**Exercise: screening films with (110) faces for a chosen maximum atomic spin moment**

The task is to find, among 8 films with (110) faces, a crystal whose maximum atomic spin moment is 3.641 μB within 0.050 μB. I run PW91 in FLEUR MaX-R8.1 for one candidate after another. I took crystal structures that had already been relaxed with PBE.

Before starting, I list the density of states near the Fermi level of the candidates, which earlier calculations have already provided.

```
candidate       crystal structure                    film  DOS within 0.2 eV of the Fermi level (states/eV per atom)
Al2Fe3Ni5(110)                  –  9 Å, Al at the surface                                                       0.79
MnZnPd2(110)                 Pmmm                   9.0 Å                                                       0.39
Fe3Si(110)                  Fm-3m                   7.9 Å                                                       0.93
MnNi(110)                  P4/mmm                   6.2 Å                                                       0.71
Mn2Fe3Ni5(110)                  –  9 Å, Mn at the surface                                                       0.81
AlFeRh2(110)                    –  8 Å, Fe at the surface                                                       0.66
FeNi(110)                       –  9 Å, Fe at the surface                                                       0.85
MnInNi2(110)              Heusler                   8.6 Å                                                       0.66
```

In earlier results for films with (110) faces, the density of states near the Fermi level and the maximum atomic spin moment mostly move in opposite directions: a higher density of states near the Fermi level usually means a smaller maximum atomic spin moment. I let this guide the search. For MnInNi2(110), the first candidate, I get a maximum atomic spin moment of 3.743 μB. This is too high, so I take a crystal with a higher density of states near the Fermi level next: MnNi(110), whose density of states near the Fermi level is 0.71 states/eV per atom. It gives 3.648 μB. So this crystal is the one I wanted, and I stop here.